To find the strain along [001] under uniaxial stress at which the volume per atom of AuHgPbP2 (Cm) comes to 21.955 Å³, give or take 0.010 Å³, I did a series of PBEsol runs in GPAW. Runs are possible at -3.6, -2.4, -1.2 and 0 % and at no other settings.

At -1.2 % the result is 21.824 Å³. The result so far is too low. Since stretching a crystal usually gives it more volume, I moved to 0 %, which gives 21.958 Å³. The target of 21.955 Å³ is met within the tolerance, and the search stops. For exactly 21.955 Å³, interpolation between the runs gives about -0.03 %.